For CdS (zinc blende), we look for the biaxial strain in the (110) plane at which the minimum direct gap comes to 1.416 eV within 0.009 eV. All runs use r2SCAN and are done in VASP. The crystal structures were relaxed beforehand with PBEsol. Runs can be done at 0, +0.75, +1.5 and +2.25 %, but not at any setting in between or beyond.

The search begins at 0 %, with a result of 1.604 eV.

Starting at one end of the range gave a value above what we want. From here the search can only go one way, so we try +0.75 %. The result is 1.547 eV.

A straight line through the last two runs reaches the target at about +2.47 %. The nearest available setting is +2.25 %, which gives 1.419 eV.

That is close enough to the target of 1.416 eV, so the search ends after three runs.